The pressure at which the lattice parameter a of Co (hcp) reaches 2.410 Å, within 0.002 Å, is sought. It is determined by calculations with PET-OMat-S in UPET 0.3.1. Runs are limited to the following settings: 0, 2.5, 5, 7.5 and 10 GPa.

The first run, at 0 GPa, gives 2.493 Å. A value that is too high has been obtained up to this point. Given that pressure usually shortens the lattice parameters, the next run is made at 5 GPa. The result is 2.422 Å. The result moved toward the target without reaching it. Continuing to 7.5 GPa gives 2.415 Å. The last two runs, joined by a straight line, put the target at roughly 9.3 GPa. The run is made at 10 GPa, the nearest available setting, and gives 2.409 Å. Agreement with the target within the tolerance is reached, and the search is closed, four runs having been made.